The task is to find which of 11 crystals of four elements has a density of 5.167 g/cm³, give or take 0.300 g/cm³. Each candidate is calculated in turn with PBEsol, using GPAW. Each candidate comes with a known mean atomic mass, as listed here.

```
candidate             mean atomic mass (u)
LaY3Al4O12 (Im-3m)                      35
ZrHf2GeO8 (P2/m)                        54
Mg3ZnS3O (Amm2)                         31
Na4SrCS (P-6m2)                         32
BaSrP4O12 (P2/m)                        30
In2NiAu4Sn (Pmm2)                      149
FeNi5PdRe (P4/mmm)                      80
Sc2GeSeS3 (Imm2)                        48
ZrTi2Ge3O9 (P4/mmm)                     37
GaInAsP (I2_12_12_1)                    73
BaHfGe2Cl (Cc)                          99
```

In earlier results for crystals of four elements, the mean atomic mass and the density have mostly risen together, so that a higher mean atomic mass meant a higher density. The search follows this trend. We start with Mg3ZnS3O. Its density is 3.189 g/cm³. Since the value falls short, the search moves to ZrHf2GeO8, whose mean atomic mass of 54 u is higher. It gives 7.599 g/cm³. Following a straight line through the latest pair of results gives a mean atomic mass of about 41 u. At 37 u, ZrTi2Ge3O9 is the closest candidate left, and it gives 4.999 g/cm³. The value now falls within the accepted range around the target, so this is the crystal the search was after.